# The ionisation energy as a selection criterion for films with (110) faces that contain nitrogen

The task is to find, among 8 films with (110) faces that contain nitrogen, one with an ionisation energy of 6.44 eV ± 0.08 eV. Candidates are calculated one after another with PW91 in SIESTA. The geometries come from a prior relaxation with PBEsol, a method other than the one used for the properties.

The table below summarises the band gap for each candidate, taken from earlier calculations.

```
candidate       crystal structure                     film  band gap (eV)
Al5Ga2N7(110)                   –  11 Å, Ga at the surface            2.5
YSc4N5(110)                I4/mmm                    4.6 Å            0.3
Si2N2O(110)                     –    9 Å, N at the surface            3.6
Al5In2N7(110)                   –  11 Å, In at the surface            0.5
AlN(110)                        –  11 Å, Al at the surface            2.6
Si4AsN3O2(110)                  –   9 Å, As at the surface            0.9
Si4PN3O2(110)                   –    9 Å, P at the surface            1.9
Si4SbN3O2(110)                  –   9 Å, Sb at the surface            0.7
```

In earlier results for films with (110) faces that contain nitrogen, those with a larger band gap mostly also had a higher ionisation energy. This trend is used to decide which candidate to try next.

The first candidate is YSc4N5(110), with an ionisation energy of 2.76 eV. The value is too low, so the search turns to a larger band gap: Si2N2O(110), at 3.6 eV, gives 6.74 eV. Because the last result exceeds the target, AlN(110) is taken next for its smaller band gap of 2.6 eV. Its result is 5.58 eV. The search is concluded at this step. Given the rule that guided it and the values obtained, the band gap sought lies between 2.6 eV and 3.6 eV. Among the candidates that have not been tried, there is none in this range. For comparison, the closest result was that of Si2N2O(110), at 6.74 eV, after three runs in total.